For ZrTiPb2O6 (Amm2), we look for the biaxial strain in the (001) plane that brings the volume per atom to 14.49 Å³, allowing a deviation of 0.02 Å³, and we do so by running PBE calculations in VASP. The only settings at which we can run the calculation are -2.25, -1.5, -0.75 and 0 %.

Our first run is made at 0 % and returns 14.35 Å³.
The first run was made at one end of the range of settings, and its value came out too low. Only settings on one side of it are left to try, so we turn next to -0.75 %, which gives 14.49 Å³.
The result therefore lies close enough to the target of 14.49 Å³, and we stop after two runs.